The task is to find the biaxial strain in the (001) plane at which Cr3WO8 (Cmmm) has a mean nearest-neighbour distance of 1.9107 Å, within 0.0007 Å. Calculations with PBEsol, run in VASP, provide the answer. The available runs cover -1.6, -0.8, 0, +0.8 and +1.6 % and nothing in between.

A first run at 0 % returns 1.9122 Å. It is known that stretching a crystal usually moves its atoms apart. With the current value too high, the search moves to -1.6 % and obtains 1.9028 Å.

The target lies between the results at -1.6 % and 0 %, so the next run goes to -0.8 %, between the two. It gives 1.9086 Å. No setting reaches the target of 1.9107 Å. It lies between the results for the neighbouring settings -0.8 % and 0 %, but neither is within the tolerance. The closer of the two is 0 %, with 1.9122 Å, and a straight line between the two results meets the target at about -0.33 %.